Which of 9 crystals that contain calcium has a density of 1.979 g/cm³, within 0.100 g/cm³? The density is calculated with PBE in VASP 6.6.1, one candidate at a time. The following table gives the known mean atomic mass for every candidate.

| candidate | structure | mean atomic mass (u) |
|---|---|---|
| Ca4SiSe2 | I-42m | 49 |
| CaYI3 | P6_3/mmc | 102 |
| CaTa3 | Cu3Au type | 146 |
| CaAl4O | Cmmm | 27 |
| Ca2Br3 | R-3m | 64 |
| CaBeSe | P6_3/mmc | 43 |
| CaSc2 | rutile | 43 |
| CaGaAs | P-6m2 | 62 |
| Ca3TlRh | P6_3/mmc | 86 |

Guide for the search: in earlier results for crystals that contain calcium, a higher mean atomic mass mostly came with a higher density.

Starting with Ca2Br3, the density comes out as 3.123 g/cm³. The value exceeds the target. A crystal with a lower mean atomic mass is next, Ca4SiSe2 with 49 u, and it gives 2.046 g/cm³. Its value matches the target of 1.979 g/cm³ within the tolerance, so this is the crystal we were looking for.